## The minimum direct gap of crystals that contain boron: picking a crystal that meets a target

We are looking for a minimum direct gap of 0.52 eV, within 0.10 eV, among 12 crystals that contain boron. The minimum direct gap is calculated for one crystal at a time, with SCAN in GPAW 26.7.0. Keep in mind that the geometries come from an earlier relaxation with r2SCAN.

For every candidate the mean atomic mass is already known. Here it is:

```
candidate	mean atomic mass (u)
Ga2InBN4 (P3m1)	40.1
Sc2AlBN4 (Pm)	23.0
AlIn2BN4 (Pm)	40.4
B3AsP2 (Imm2)	28.2
GaB3P4 (Cm)	28.3
ScGa2BN4 (P3m1)	31.4
AlGa2BN4 (Pm)	29.2
GaBSbAs (R3m)	69.3
B6O (R-3m)	11.6
ScAl2B5As8 (Cm)	47.0
AlGaBAs3 (P3m1)	55.4
ScAl2B5N8 (Cm)	16.6
```

For crystals that contain boron, earlier results show the mean atomic mass and the minimum direct gap mostly moving in opposite directions, so a higher mean atomic mass suggests a smaller minimum direct gap. That guides our choice. We start with B3AsP2, which gives 2.08 eV. Since the result exceeds the target, the next candidate has a higher mean atomic mass. This is AlGaBAs3 (55.4 u), which gives 0.54 eV. This crystal meets the target, and we have found it after two runs.